This section finds the strain along [110] under uniaxial stress giving SrC2 (I4/mmm) a uniaxial stress of −1.1 GPa, within 0.2 GPa, using r2SCAN calculations in GPAW. Calculations are available only at -2, -1, +1 and +2 %.

Run 1: +2 %, result 1.8 GPa. −1 % is chosen next. The value so far is too high, and more stretching needs more tensile stress. The run with −1 % gives −1.1 GPa. The result matches −1.1 GPa within the tolerance. The search ends after two runs.